This section determines the pressure required for AlB2PN2 (P-6m2) to reach a lattice parameter a of 2.9560 Å within 0.0006 Å. All runs were performed in CP2K at the LDA level. Runs can be carried out at 0, 1, 2 and 3 GPa and at no other settings.

The first run, at 0 GPa, gave 2.9601 Å.

It is known that pressure usually shortens the lattice parameters. Because the current value is too high, 1 GPa was chosen next, and it yielded 2.9560 Å. The required value of 2.9560 Å is reproduced within the tolerance. No further settings were tried.